Aim: among 11 crystals of space group P3m1, find one with a maximum zone-centre phonon frequency without LO shift of 287 cm⁻¹, within 20 cm⁻¹. Candidates are calculated one by one with r2SCAN+rVV10 in the unnamed plane-wave code. Values of volume per atom for the candidates come from earlier calculations and are given below.

```
candidate  volume per atom (Å³)
SnSbBr                     32.2
GaInN2                     13.3
AlIn2P3                    23.7
AlIn2Sb3                   32.7
GaAlN2                     10.8
CdPbI4                     38.8
Sn3TeSeS                   27.7
AlIn2As3                   26.2
Zr2SeS3                    23.5
CdHgS2                     25.3
YGaInN3                    12.1
```

In earlier results for crystals of space group P3m1, the maximum zone-centre phonon frequency without LO shift was mostly lower where the volume per atom was larger. This rule, limited to crystals of space group P3m1, informs the selection.

First candidate: Zr2SeS3. It gives 341 cm⁻¹. Since the value is too high, CdHgS2 is chosen for its larger volume per atom of 25.3 Å³. Its result is 296 cm⁻¹. The crystal matches the target of 287 cm⁻¹, so no further crystals need checking.